This search varies the thickness of a film with (110) faces for LiBO2 (I-42d). The target band gap is 5.44 eV, within 0.02 eV. Each run is a calculation with PW91 in GPAW. Before these calculations, the structures had been relaxed with PBE. The choice of setting is limited to 4.5, 6, 7.4 and 8.9 Å.

At 7.4 Å, the first run gives 5.40 eV. The value is too low. One run does not show the direction. A second run at 6 Å gives 5.31 eV. Wrong direction. Next run on the other side, at 8.9 Å: 5.44 eV. The setting 8.9 Å gives 5.44 eV, which meets the target. The search used three runs.

The table gives every run in sequence.

| thickness (Å) | band gap (eV) |
|---|---|
| 7.4 | 5.40 |
| 6 | 5.31 |
| 8.9 | 5.44 |